A crystal with an effective hole mass of 0.604 mₑ (tolerance 0.020 mₑ) is sought among 14 crystals that contain tungsten. Each candidate is calculated in turn, using r2SCAN in VASP. Relaxation of the structures had been done with PBE+D3(BJ) in advance.

Earlier calculations give the band gap of all candidates. They are collected in the following table.

| candidate | band gap (eV) |
|---|---|
| WS2 (P6_3/mmc) | 0.998 |
| W2Mo2Se7S (P3m1) | 0.673 |
| WMo3Se5S3 (P3m1) | 0.344 |
| W4Se3S5 (Pm) | 0.978 |
| WMoSe2S2 (Cm) | 0.905 |
| WMoO4 (P-6m2) | 0.564 |
| WTeS (C2/m) | 0.816 |
| WMoSe4 (P-6m2) | 0.893 |
| W4Se7S (P3m1) | 0.855 |
| WMoO4 (Cm) | 0.885 |
| W3MoSe2S6 (Cm) | 0.899 |
| WMoSe4 (Pmma) | 0.875 |
| WMoS4 (R3m) | 0.932 |
| W2Se3S (Pmn2_1) | 0.963 |

Earlier results for crystals that contain tungsten show that those with a larger band gap mostly have a smaller effective hole mass. This trend, which holds for crystals that contain tungsten, was used to guide the choice. The first candidate is W4Se7S. Its effective hole mass comes out as 0.901 mₑ. Too high. Next is W4Se3S5, whose band gap is larger (0.978 eV). Result: 0.669 mₑ. This is too high, so a crystal with a larger band gap is taken next: WS2, with 0.998 eV. It gives 0.606 mₑ. This result meets the target of 0.604 mₑ, so the crystal sought has been found, after three runs.